The aim is to find the share of N replaced by P at which BN (wurtzite) has a maximum zone-centre vibration frequency of 1060.43 cm⁻¹, to within 10.00 cm⁻¹. Runs are made with PBEsol in the unnamed code. The available settings are 0, 16.7, 50, 83.3 and 100 %. Runs at other values are not possible.

The first run, at 50 %, gives 1033.15 cm⁻¹.

That is lower than wanted, but from one run the direction is unclear. A run at 100 % gives 807.79 cm⁻¹.

The value moved further from the target, so the next setting, 16.7 %, lies on the other side. It gives 1063.92 cm⁻¹.

The result falls within the tolerance. No further runs are needed.

Between the runs, an interpolation puts the exact value of 1060.43 cm⁻¹ at about 20.5 %.